**Finding the share of Ni replaced by Pd at which FeNiB2 (Pmn2_1) reaches a target lattice parameter c**

This search targets a lattice parameter c of 4.103 Å (within 0.007 Å) for FeNiB2 (Pmn2_1) by varying the share of Ni replaced by Pd. All runs use PBE in the unnamed plane-wave code. For this question I was limited to 0, 25, 75 and 100 %.

A first calculation at 25 % results in 3.993 Å.

The value so far falls short of the target. To find the right direction, I make a second run at 100 % and find 4.098 Å.

The result agrees with 4.103 Å within the tolerance, which concluded the search. In total I made two runs.